The aim is to find the pressure at which ZnTe (zinc blende) has a band gap of 1.43 eV, within 0.01 eV. The runs were made with PBE in GPAW. Structural relaxation had been done earlier, with PBEsol. Only the settings 0, 0.5, 1, 1.5 and 2 GPa are available for runs.

The search starts at 1.5 GPa, with a result of 1.52 eV. This lies above the target. To see which way the value moves, a second run is made at 2 GPa, which gives 1.56 eV.

The last two results, joined by a straight line, reach the target at about 0.38 GPa. A run at 0.5 GPa, the nearest setting, gives 1.43 eV. This is within the tolerance of the target, so the search ends after three runs.

The table below lists every run described above, in the order in which it was made.

```
pressure (GPa)	band gap (eV)
1.5	1.52
2	1.56
0.5	1.43
```